### Finding the biaxial strain in the (001) plane that gives Ge2SnO6 (C2/c) a chosen minimum direct gap

We want to find the biaxial strain in the (001) plane at which Ge2SnO6 (C2/c) has a minimum direct gap of 2.182 eV, give or take 0.007 eV. To get there we run PBE calculations in CP2K 2026.2. Before any of this, the structures had already been relaxed with PBEsol. The settings we can run are -0.5, 0, +0.5 and +1 %, and those are the only ones available to us.

A first run at -0.5 % gives 2.275 eV. Starting at the edge of the available settings gave a value above what we want. Nothing lies past that edge, so the search can only continue inward, with +0.5 %. That run gives 2.183 eV. That falls within the tolerance, so we are done.